In this example we had 12 crystals that contain tellurium and wanted to find one with a formation energy of -0.1925 eV/atom, within 0.0100 eV/atom. We calculated the formation energy with PET-OMat-S+D3(BJ) in UPET, one candidate at a time. For each candidate, the volume per atom was available from earlier calculations, and we gathered these values into the table below.

| candidate | structure | volume per atom (Å³) |
|---|---|---|
| InBiTe3 | C2/m | 32.12 |
| Bi2TeS2 | R-3m | 28.02 |
| Zn5Te3Se2 | I-4m2 | 25.93 |
| MoTeSe | P-3m1 | 21.99 |
| Sb6Te4Se3S2 | Cm | 28.19 |
| Bi2Sb2Te5Se | P2/m | 31.80 |
| Sb4Te3S3 | C2/m | 28.33 |
| MgCu2GeTe4 | I-42m | 27.83 |
| BiSbTe2Se | P2/m | 30.72 |
| CdHg3Te3Se | Cm | 33.55 |
| BiSb5Te9 | Cm | 32.34 |
| Sb2Te2S | R3m | 29.01 |

Among crystals that contain tellurium, a larger volume per atom had mostly gone together with a higher formation energy in earlier results. This pattern helped us decide which candidate to try. The first candidate was Sb2Te2S, and its formation energy came out as -0.1665 eV/atom. Too high. We moved to a crystal with a smaller volume per atom and chose Sb6Te4Se3S2, at 28.19 Å³. Its result was -0.2130 eV/atom. We drew a straight line through the last two results. It reached the target at a volume per atom of about 28.55 Å³, so we took Sb4Te3S3, the closest remaining candidate at 28.33 Å³. It gave -0.1917 eV/atom. Since this matched the target of -0.1925 eV/atom closely enough, we had found the crystal we wanted.